At which pressure does the maximum zone-centre phonon frequency without LO shift of CaO (rock salt) come to 334.3 cm⁻¹, within 2.0 cm⁻¹? This is answered by PBE+D3(BJ) calculations carried out in SIESTA 5.4.2. Calculations can be carried out only at 0, 3, 6 and 9 GPa.

A first run is made at 0 GPa, giving 287.0 cm⁻¹.

The opening run at the outermost setting gave too low a value. The search was accordingly continued on the only side left, with 3 GPa, for which 303.3 cm⁻¹ was obtained.

A straight line through the last two runs reaches the target at about 8.7 GPa. The nearest available setting is 9 GPa, which gives 333.3 cm⁻¹.

This result lies within the tolerance of the target value, so no further runs were made.